Finding the biaxial strain in its plane that gives ZrHfSe4 (single layer) the wanted ionisation energy

We're searching for the biaxial strain in its plane that gives ZrHfSe4 (single layer) an ionisation energy of 6.031 eV, plus or minus 0.010 eV, by running r2SCAN in GPAW at several settings. One thing to keep in mind: the structures were relaxed beforehand with a different method, PBE. The set of possible runs is limited to 0, +1, +2 and +3 %.

So first we try +3 %. That gives 6.205 eV.

So the opening run was at the edge of the range, and it gave too high a value. There is no room to go further out, which means every remaining candidate is on one side. We take +2 % next and get 6.123 eV.

A straight line through the last two results hits the target at roughly +0.9 %. The nearest setting to that is +1 %, which gives 6.034 eV.

So the result falls within the tolerance, and the search is finished after three runs.